### Lattice parameter a of NbW5 (Cmmm) versus pressure: search for a target value

Target: a lattice parameter a of 3.1676 Å for NbW5 (Cmmm), within 0.0020 Å. The pressure is varied, and each run is calculated with PBEsol in the unnamed code. Runs can be made at 0, 3, 6 and 12 GPa and at no other settings.

We start at 12 GPa and obtain 3.1275 Å.

The current value is too low, and pressure usually shortens the lattice parameters. The search therefore moves to 6 GPa, which yields 3.1466 Å.

By linear estimate from the last two runs, the target lies at about -0.6 GPa. The run at 0 GPa, the nearest setting available, gives 3.1673 Å.

This lies within the tolerance, and the search is complete.